We looked for the biaxial strain in the (100) plane at which the density of AlWMo2 (P2/m) comes to 11.18 g/cm³, give or take 0.02 g/cm³. All runs were done with PBEsol in GPAW. The available runs cover -1.6, -0.8, 0, +0.8 and +1.6 %, and nothing in between or beyond.

We start at 0 %, which gives 10.97 g/cm³. So far the result is too low. We know that stretching a crystal usually lowers its density, so the search moves to −1.6 %. That run gives 11.18 g/cm³. It is within the tolerance, so the search is done after two runs.